The in-plane stress of Sr2TiO4 (I4/mmm) should come to -5.2 GPa, give or take 0.5 GPa. We vary the biaxial strain in the (100) plane and compute the in-plane stress with PBEsol in SIESTA. We can only run the calculations at -1.5, -0.75, +0.75 and +1.5 %.

Starting at -0.75 % yields -2.3 GPa.

The current value is too high, and more stretching needs more tensile stress. We therefore try -1.5 % and get -4.9 GPa. That is close enough to -5.2 GPa. The search stops after two runs.